The question is which of 12 crystals of space group Pm has a minimum direct gap of 0.83 eV, within 0.05 eV. The minimum direct gap was calculated for one candidate at a time, with LDA in GPAW 26.7.0 with local orbitals. These values refer to structures relaxed beforehand with r2SCAN+D3(BJ).

For guidance, the table gives the known mean atomic mass of every candidate.

```
candidate,mean atomic mass (u)
Hf2Se3S,104
WMoSe3S,91
ZnSn5O6,63
ZrTiP2Cl2,45
Ga3SbTe4Se2,100
GaIn3Se2S2,80
MgSn5O6,59
Bi3SbTe4Se2,142
W3MoSeS7,79
Sc2BiSbTe6,119
W2Mo2Te5S3,108
HfPtSe2S2,99
```

For crystals of space group Pm, previous results indicate that the mean atomic mass and the minimum direct gap tend to move in opposite directions: where the mean atomic mass is higher, the minimum direct gap is mostly smaller. This informs the order of candidates.

The calculation for W3MoSeS7, the first candidate, gives 1.54 eV.

The value is too high. Moving to a higher mean atomic mass, the next candidate was Sc2BiSbTe6, with 119 u, and it gave 0.85 eV.

Sc2BiSbTe6 meets the target with 0.85 eV, after two runs.